The goal is a minimum direct gap of 0.38 eV, within 0.04 eV, among 12 crystals that contain arsenic. The candidates are calculated one by one with PBE in GPAW. The geometries were taken from an earlier relaxation with PBEsol. We already have the mean atomic mass for all candidates, and it is listed here.

\begin{tabular}{lr}
\hline
candidate & mean atomic mass (u) \\
\hline
MgSiAs2 (I-42d) & 51 \\
Na3AsS3 (R3c) & 34 \\
GaAlAs2 (Cm) & 62 \\
AlGa4InAs2P4 (Cm) & 58 \\
ZnSnAsP (I2\_12\_12\_1) & 72 \\
TaAsO4 (Cmmm) & 53 \\
GaIn2As2P (Cm) & 80 \\
Al3Sb2As (P3m1) & 67 \\
Al2In2AsP3 (Pm) & 56 \\
Ga5InAs3P3 (Pm) & 65 \\
CaAs2C (R-3m) & 50 \\
Li2AuAsS4 (P-42m) & 52 \\
\hline
\end{tabular}

For crystals that contain arsenic, earlier results suggest that the mean atomic mass and the minimum direct gap mostly move in opposite directions, so those with a higher mean atomic mass tend to have a smaller minimum direct gap. This guides the choice.

Starting with TaAsO4, the minimum direct gap is 1.06 eV. Because the result is too high, we choose Al3Sb2As next, whose mean atomic mass of 67 u is higher. Its value is 0.45 eV. From a straight line through the previous two points, the target should correspond to a mean atomic mass near 69 u. ZnSnAsP, with 72 u, is the closest candidate left and comes out at 0.39 eV. That matches the target of 0.38 eV closely enough, and this crystal is the one the search was after.